For Ga3AsP2 (Cc), the share of Ga replaced by In is sought at which the estimated Vickers hardness comes to 6.25 GPa within 0.09 GPa. The runs use PBEsol in the unnamed code. Calculations are available only at the following settings: 33.3, 66.7, 83.3 and 100 %.

Starting at 100 %, the value comes out as 4.58 GPa. Since the first run sat at the edge of the available settings and fell short, the next run uses 83.3 % from the remaining side. The result is 4.93 GPa. A linear estimate from the last two runs points to about 20 %. The closest setting available is 33.3 %, which gives 6.29 GPa. With this value inside the tolerance, the search is complete after three runs.